It is to be determined at which strain along [001] under uniaxial stress a minimum direct gap of 2.178 eV ± 0.008 eV is obtained for Al2Ga2SnO8 (C2/m). revPBE calculations are run in SIESTA for this. No settings other than 0, +1, +2 and +3 % are accessible for the runs.

The first run is made at +3 %, and 2.120 eV is obtained. Too low a value was returned by the first run, made at an extreme setting. This left settings on a single side, of which +2 % was taken next. It gave 2.179 eV. The result lies close enough to the target, and no further runs are needed. In total, two runs were made. About +2.02 % is obtained by interpolation as the setting for exactly 2.178 eV.